**Identifying a crystal with the target maximum zone-centre phonon frequency without LO shift among crystals that contain sulfur**

Among 12 crystals that contain sulfur, we look for one with a maximum zone-centre phonon frequency without LO shift of 444 cm⁻¹ within 5 cm⁻¹, calculating candidates one at a time with Stillinger-Weber in LAMMPS 22 Jul 2025. The bulk modulus of each candidate, known from earlier calculations, is listed below.

```
candidate   structure  bulk modulus (GPa)
Hg2TeS            R3m               50.87
Zn3CdS4          P3m1               80.97
Zn7Se3S4          R3m               83.52
Zn4CdTe4S        Imm2               58.02
Zn4CdSeS4         R3m               80.89
Zn3CdTe3S        Pmm2               65.94
Hg7Se2S5          R3m               63.17
ZnCdSeS          Pmm2               68.81
Zn2Cd2Se3S         Pm               65.00
Zn5Te2SeS2        R3m               95.53
Zn3Cd5SeS7       P3m1               72.43
Cd2Hg5S7          R3m               66.33
```

Earlier results for crystals that contain sulfur show that those with a higher bulk modulus mostly have a higher maximum zone-centre phonon frequency without LO shift, which guides the choice.

First, Zn2Cd2Se3S is calculated, giving 417 cm⁻¹.

The value falls short of the target, so Zn3Cd5SeS7, with a higher bulk modulus of 72.43 GPa, comes next and gives 443 cm⁻¹.

The search therefore ends here, with this crystal as the one sought.